Reaching a set volume per atom in SnO2 (rutile) by adjusting the biaxial strain in the (001) plane

Which biaxial strain in the (001) plane brings the volume per atom of SnO2 (rutile) to 12.209 Å³, give or take 0.020 Å³? The answer comes from rigid-ion Morse calculations in LAMMPS. The data set covers -0.75, 0, +0.75 and +1.5 % and no intermediate settings.

At 0 %, the starting run gives 11.966 Å³. The value so far is too low. Since stretching a crystal usually gives it more volume, the next run uses +1.5 %, which gives 12.221 Å³. This is within the tolerance, so the search ends here.